**The electron affinity of films that contain chlorine and the search for a match**

We want a crystal with an electron affinity of 0.8 eV, to within 0.1 eV, from a list of 11 films that contain chlorine. The calculations, with HSE06@PBE in GPAW 26.7.0, go one candidate at a time. The atomic positions and cell shapes come from an earlier relaxation with PBE, a different method from the one used for the values themselves.

For each of the candidates, the band gap is known from previous calculations:

```
candidate       crystal structure                    film  band gap (eV)
Mg2ClF3(100)                    –  9 Å, Cl at the surface            4.7
KNaCl2(11-20)                R-3m                   6.4 Å            5.4
AgCl(001)               rock salt                  14.0 Å            2.5
CsMgCl3(11-20)           P6_3/mmc                   7.4 Å            6.0
BaClF(100)                 P4/nmm                  11.1 Å            6.2
CsTlICl(110)                 P4mm                   7.0 Å            4.0
Ca2NCl(11-20)               P-3m1                   5.4 Å            1.3
KCl(110)                CsCl type                  16.3 Å            5.5
CsClO3(100)                Pmn2_1                  16.4 Å            6.6
SrClF(100)                 P4/nmm                  10.4 Å            6.4
K2NaCl3(11-20)              P-3m1                   6.5 Å            5.4
```

In earlier results for films that contain chlorine, the band gap and the electron affinity have mostly moved in opposite directions, so that a larger band gap meant a smaller electron affinity. The search follows this trend.

We start with K2NaCl3(11-20). Its electron affinity is 1.4 eV.

To bring the value down toward the target, we take SrClF(100), with a larger band gap of 6.4 eV. Its result is 1.2 eV.

Too high, so we move to a larger band gap. The choice is CsClO3(100), whose band gap is 6.6 eV, and its result is 0.8 eV.

The value now falls within the accepted range around the target, so this is the crystal the search was after.